**Screening crystals of the WC type by minimum optical phonon frequency**

Which of 11 crystals of the WC type has a minimum optical phonon frequency of 463 cm⁻¹, within 20 cm⁻¹? We calculated the minimum optical phonon frequency for one candidate at a time with PBE in the unnamed plane-wave code.

The table gives the volume per atom of each candidate, taken from earlier calculations.

| candidate | volume per atom (Å³) |
|---|---|
| AlRh | 14.3 |
| LuHf | 25.1 |
| AlSn | 25.4 |
| NbN | 10.9 |
| ZrHf | 23.0 |
| ZnIn | 22.3 |
| HfAl | 19.7 |
| WC | 10.5 |
| TaC | 11.6 |
| HfGa | 19.6 |
| MgIn | 24.4 |

Going by earlier results for crystals of the WC type, candidates with a larger volume per atom should mostly have a lower minimum optical phonon frequency, so the choice is made on that basis. The search starts with ZrHf, giving 84 cm⁻¹. The result is below the target, so we moved to NbN, whose volume per atom is smaller at 10.9 Å³. It gives 504 cm⁻¹. From the last two runs, a linear estimate points to a volume per atom of about 12.1 Å³. TaC, with 11.6 Å³, is closest among the rest and yields 486 cm⁻¹. The result is above the target, so we moved to AlRh, whose volume per atom is larger at 14.3 Å³. It gives 224 cm⁻¹. The search ends without a match. Judging by the results so far and the rule that guided the search, the crystal sought should have a volume per atom between 11.6 Å³ and 14.3 Å³, but none of the untried candidates falls within that range. The closest result was that of TaC, at 486 cm⁻¹.